## Tuning the density of states near the Fermi level of HfVN2 (P-6m2) by thickness of a film with (11-20) faces

Using CP2K with PBEsol, runs at several values of the thickness of a film with (11-20) faces are made until the density of states near the Fermi level of HfVN2 (P-6m2) is within 0.010 states/eV per atom of 0.566 states/eV per atom. The crystal structures were relaxed with PBE before these calculations. Runs are available only at the following settings: 4.5, 5.9, 7.4 and 8.9 Å.

The first calculation is done at 5.9 Å and comes out at 0.721 states/eV per atom. Since the result lies above the target and one run says nothing about the trend, a second run is made at 7.4 Å. It yields 0.675 states/eV per atom. The last step went the right way but not far enough, so the next run goes further, to 8.9 Å. It gives 0.564 states/eV per atom. This is close enough to 0.566 states/eV per atom, so no further runs are needed.